## Tuning the density of CoNi2Cu (P2/m) by strain along [010] under uniaxial stress

Using MACE 0.3.16 with MACE-MPA-0, runs at several values of the strain along [010] under uniaxial stress are made until the density of CoNi2Cu (P2/m) is within 0.005 g/cm³ of 8.961 g/cm³. Runs are available only at the following settings: -2.4, -1.6, -0.8 and 0 %.

The first run, at 0 %, gives 8.902 g/cm³. At this point the value is too low. We know that stretching a crystal usually lowers its density. Following that, the next choice is -1.6 %, and the result is 8.964 g/cm³. That is within the tolerance, so the search ends here.